**Volume per atom of NaCNO (R3m) as a function of biaxial strain in the (0001) plane**

At which biaxial strain in the (0001) plane does the volume per atom of NaCNO (R3m) reach 14.127 Å³, within 0.050 Å³? Calculations with PBEsol in Quantum ESPRESSO are used to find out. The available settings are limited to -1.2, 0, +1.2 and +2.4 %.

We start at +1.2 %, which gives 14.544 Å³. The current value is too high. It is known that stretching a crystal usually gives it more volume, so -1.2 % is the sensible next setting. It gives 14.015 Å³. One result is on each side of the target, at -1.2 % and +1.2 %. The run at 0 % in between comes out at 14.278 Å³. Between -1.2 % and 0 %, two adjacent settings, the result passes 14.127 Å³, yet neither one lands within tolerance. The nearest is -1.2 %, giving 14.015 Å³. A linear estimate places the crossing near -0.7 %.

Below is a summary of all runs, in the same order in which they were carried out.

```
strain (%)  volume per atom (Å³)
1.2                       14.544
-1.2                      14.015
0                         14.278
```